## Search over the thickness of a film with (010) faces for a specified ionisation energy in OsP2 (Pnnm)

This workflow searches for the thickness of a film with (010) faces that brings the ionisation energy of OsP2 (Pnnm) to 5.36 eV (tolerance 0.02 eV). Each run is a WC calculation in Quantum ESPRESSO. These calculations start from structures that had already been relaxed with r2SCAN. The permitted settings are fixed at 5.9, 8.8, 11.8 and 14.7 Å, and no other values can be requested.

We start at 5.9 Å, which gives 5.11 eV. With the first run at the limit of the range giving too low a value, the remaining settings all lie on one side of it. Of these, 8.8 Å is taken next. The result is 5.22 eV. The step was not large enough. Going on to 11.8 Å gives 5.37 eV. This lies within the tolerance, so the search ends.